We have 13 crystals that contain bismuth and want one with a band gap of 3.406 eV, within 0.100 eV. The band gap is calculated for one candidate at a time, with r2SCAN using the unnamed code.

The following table lists the candidates together with their mean atomic mass, which is already known.

```
candidate	structure	mean atomic mass (u)
Cd2Bi2O7	C2/m	69
Pt4BiSb7	R3	153
SnBi	I-4m2	164
HfPbBi2O6	Pmm2	90
LiBiTe2	R-3m	118
KHf2BiO6	Fm-3m	70
CaZnBiF	P4/nmm	83
GaBiO3	Pcca	65
Pd2SnBi	P-6m2	135
HfZnBi	Pmmn	151
Li4MgBi3	I4/mmm	85
LaAl2BiO6	P4_2/mcm	50
AlGaBi2	P3m1	129
```

Since earlier results for crystals that contain bismuth show that a higher mean atomic mass mostly goes with a smaller band gap, we can use the mean atomic mass to guide the choice.

For the first candidate, CaZnBiF, the band gap is 0.476 eV. Below the target: a lower mean atomic mass is needed, and GaBiO3, at 65 u, gives 2.405 eV. A linear estimate from the two most recent results suggests a mean atomic mass of roughly 56 u. The closest candidate left is LaAl2BiO6, at 50 u, which yields 3.400 eV. This matches the target within the tolerance, so this crystal is the one we were looking for.